The aim here is to find the strain along [100] under uniaxial stress at which the minimum direct gap of Sn2TeSe (Pmn2_1) comes to 0.65 eV, within 0.01 eV. Each step is an LDA calculation run in GPAW. The crystal structures had been relaxed beforehand with a different method, r2SCAN+rVV10. Since calculations could be done at 0, +0.8, +1.6 and +2.4 % only, the question must be answered among these values.

The first run, at 0 %, gives 0.72 eV. The first run used a setting at the end of the available range, and its result was too high. Only settings on one side therefore remain, and the next to try is +1.6 %, which gives 0.65 eV. Since this is within the tolerance of the target value, the search is complete after two runs.